The search covers 8 films that contain lithium, looking for an electron affinity of 1.588 eV give or take 0.090 eV. Each candidate is calculated in turn, with TPSS in VASP. Relaxation of the structures was done first, with PBE. Values of band gap for the candidates come from earlier calculations and are given below.

```json
[
  {"candidate": "LiI(10-10)", "crystal structure": "wurtzite", "film": "4.0 Å", "band gap (eV)": 5.10},
  {"candidate": "Li3PSe4(100)", "crystal structure": "I-42m", "film": "14.9 Å", "band gap (eV)": 1.47},
  {"candidate": "Li2BrCl(110)", "crystal structure": "P4/mmm", "film": "21.4 Å", "band gap (eV)": 5.62},
  {"candidate": "Li3As(110)", "crystal structure": "Fm-3m", "film": "19.5 Å", "band gap (eV)": 1.32},
  {"candidate": "LiAlO2(11-20)", "crystal structure": "R-3m", "film": "12.7 Å", "band gap (eV)": 3.79},
  {"candidate": "LiBiO3(11-20)", "crystal structure": "R-3c", "film": "10.9 Å", "band gap (eV)": 0.17},
  {"candidate": "LiTaO3(11-20)", "crystal structure": "R3c", "film": "10.4 Å", "band gap (eV)": 3.55},
  {"candidate": "Li3Sb(110)", "crystal structure": "Fm-3m", "film": "9.3 Å", "band gap (eV)": 1.07}
]
```

In earlier results for films that contain lithium, the electron affinity was mostly smaller where the band gap was larger. This rule, limited to films that contain lithium, informs the selection.

For Li3Sb(110), the first candidate, the electron affinity is 2.744 eV. Since the value is too high, Li3PSe4(100) is chosen for its larger band gap of 1.47 eV. Its result is 3.945 eV. Li3PSe4(100) does not follow the guide: its result is further off. Band gap alone does not decide the matter, and the search continues. Since the value is too high, LiTaO3(11-20) is chosen for its larger band gap of 3.55 eV. Its result is 3.112 eV. That is too high, so next comes a crystal with a larger band gap: LiI(10-10), at 5.10 eV. It gives 1.605 eV. Target met: LiI(10-10) gives 1.605 eV. The search took four runs.